Calculations with PBE+U in VASP 6.6.1, one candidate at a time, are used to find which of 12 crystals of space group P6_3/mmc has a formation energy of −0.90 eV/atom, within 0.10 eV/atom.

To guide the search, we use the mean atomic mass of each candidate, which is already available:

| candidate | mean atomic mass (u) |
|---|---|
| GdMg3AsP2 | 52.4 |
| Cs2KCo2F9 | 42.4 |
| EuIn4Pt4 | 154.6 |
| InFeCo2O5 | 40.9 |
| Eu2Al3Ir | 96.2 |
| Cs3Zn2FeF9 | 50.4 |
| CsRb2V2F9 | 41.2 |
| Gd2Ag3Ru | 123.2 |
| EuIn2Cd2Cu4 | 95.6 |
| Ba2EuAl3Ga2 | 80.9 |
| GdMg2Cu9 | 64.8 |
| Cs2RbFe2F9 | 45.3 |

Among crystals of space group P6_3/mmc, a higher mean atomic mass mostly goes with a higher formation energy, according to earlier results. This helps us choose the next candidate. We start with Cs2KCo2F9. The calculation gives −2.64 eV/atom. We are below the target, so we move to EuIn2Cd2Cu4, with a higher mean atomic mass of 95.6 u. Its result is −0.02 eV/atom. The linear estimate from the last two results is a mean atomic mass of about 77.7 u. We take Ba2EuAl3Ga2, whose mean atomic mass of 80.9 u is nearest, and obtain −0.33 eV/atom. A straight line through the last two results puts the target at a mean atomic mass of about 53.9 u. Of the remaining crystals, GdMg3AsP2 comes nearest (52.4 u), and it gives −0.85 eV/atom. That matches the target of −0.90 eV/atom, and the search is complete.